Suppose we need the minimum direct gap of GaInS3 (Cmc2_1) to be 2.11 eV, within 0.03 eV. Calculations with r2SCAN+rVV10 in VASP tell us which biaxial strain in the (010) plane achieves this. All structures were first relaxed with r2SCAN+D3(BJ) and then used as they were. Calculations are available only at the following settings: -1.5, -0.75, 0, +0.75 and +1.5 %.

We begin at 0 % and obtain 2.40 eV.

Being above the target, this result calls for a second run to find the trend. At +1.5 % we obtain 2.11 eV.

That is close enough to the target of 2.11 eV, and the search stops.